Here we search for one setting. What biaxial strain in the (001) plane brings the volume per atom of WMoSi4 (P2) to 13.16 Å³? We accept any result within 0.02 Å³. The runs use GPAW with PBEsol. Our choice is limited to -2.4, -1.6, -0.8 and 0 %. Any other setting is outside what we can compute.

The first run is at -1.6 %. It gives 13.00 Å³.

So far the value is too low. Since stretching a crystal usually gives it more volume, the search moves to -0.8 %. That run gives 13.16 Å³. That is within the tolerance, so the search ends.